# Identifying, among crystals of space group P1, a crystal of given mean nearest-neighbour distance

The aim is to identify, among 11 crystals of space group P1, a crystal whose mean nearest-neighbour distance is 1.886 Å within 0.030 Å. Candidates are calculated sequentially with r2SCAN, using VASP 6.6.1.

Known values of the mean atomic mass are available for all candidates and are given in the following table.

| candidate | mean atomic mass (u) |
|---|---|
| Cu2HgGeS4 | 66.1 |
| Zr2Zn4SiGeN8 | 41.0 |
| ZrTiSi2N4O2 | 28.3 |
| Zr3HfSe8 | 90.3 |
| Zr3HfS8 | 59.1 |
| Re2MoSe4 | 112.0 |
| Zr3HfO8 | 48.3 |
| Zr3Hf3O2 | 105.1 |
| Mg3ZnCd4O8 | 44.7 |
| ScAlGa2In4O12 | 43.1 |
| ZrHf3O8 | 62.9 |

Earlier results for crystals of space group P1 show that those with a higher mean atomic mass mostly have a larger mean nearest-neighbour distance. This guides the choice of candidates.

The search begins with Zr3HfO8, which gives 2.083 Å. Since the value exceeds the target, the search moves to a lower mean atomic mass and takes ZrTiSi2N4O2 (28.3 u). Its result is 1.714 Å. A straight line through the last two results places the target at a mean atomic mass of about 37.6 u. Of the remaining candidates, Zr2Zn4SiGeN8 comes closest, at 41.0 u, and gives 1.893 Å. With this result the target of 1.886 Å is met within the tolerance, and the search among the crystals ends here.